This section looks for a crystal among 13 crystals of space group Pm whose volume per atom is 25.291 Å³, within 0.700 Å³. Candidates are calculated one after another with SevenNet-l3i5 in SevenNet 0.13.0. The following table lists the known mean atomic mass of each candidate.

| candidate | mean atomic mass (u) |
|---|---|
| MgCd3Sn2O8 | 51.9 |
| HfSn3O8 | 55.2 |
| CoNiCuGe2 | 65.3 |
| Pt3IrSi4 | 111.2 |
| Mg3CdHg2Te6 | 112.7 |
| CrCoNi2B4 | 33.9 |
| MgZn2CdO4 | 41.4 |
| Zr2Hf2H7O | 46.9 |
| Si3Ge3Sn2 | 67.4 |
| Pd2PtRuSi4 | 77.7 |
| TaNbCN | 75.0 |
| ScAlGaInAs4 | 69.5 |
| CoRu | 80.0 |

For crystals of space group Pm, earlier results suggest that the volume per atom is mostly larger where the mean atomic mass is higher. Candidates are chosen with this in mind.

1. First in line is ScAlGaInAs4, with a volume per atom of 26.492 Å³.
2. With the result too high, Si3Ge3Sn2 follows, having a lower mean atomic mass of 67.4 u. It gives 25.168 Å³.

The search ends here, since this crystal meets the target of 25.291 Å³.